A survey of crystals that contain cobalt for a prescribed formation energy

Which of 12 crystals that contain cobalt has a formation energy of −0.1923 eV/atom, to within 0.0300 eV/atom? To answer this, the formation energy is calculated with PBEsol in VASP for one candidate at a time. The following table lists the candidates together with their known mean atomic mass.

\begin{tabular}{lrr}
\hline
candidate & structure & mean atomic mass (u) \\
\hline
NbCo2 & cubic Laves & 70.3 \\
Ti3CoNi4Si4 & Pm & 45.8 \\
VCo4Si & Pmc2\_1 & 52.5 \\
Zr6Al2Co & P-62m & 73.4 \\
Nb2CoRu & P4/mmm & 86.5 \\
Al3CoNiRu & P-3m1 & 49.9 \\
Lu2Ga8Co & P4/mmm & 87.9 \\
Al6CoCu4Ru & P2/m & 48.0 \\
CoNiSiGe & Pmmm & 54.6 \\
TiAlCo8W2 & P3m1 & 76.2 \\
Na2CoGeO4 & P-3m1 & 30.2 \\
Co10NiRh5 & Pm & 72.7 \\
\hline
\end{tabular}

Previous results for crystals that contain cobalt indicate that the formation energy is mostly higher where the mean atomic mass is higher. This relation informs the selection.

For Nb2CoRu, the first candidate, the calculation yields −0.1059 eV/atom.

The result lies above the target. A candidate with a lower mean atomic mass is therefore selected, namely TiAlCo8W2, at 76.2 u, and its calculation yields −0.1527 eV/atom.

Drawing a straight line through the two most recent results, the target corresponds to a mean atomic mass of approximately 67.5 u. The closest remaining candidate is NbCo2, at 70.3 u, which gives −0.2021 eV/atom.

This crystal thus satisfies the criterion, and the search ends here.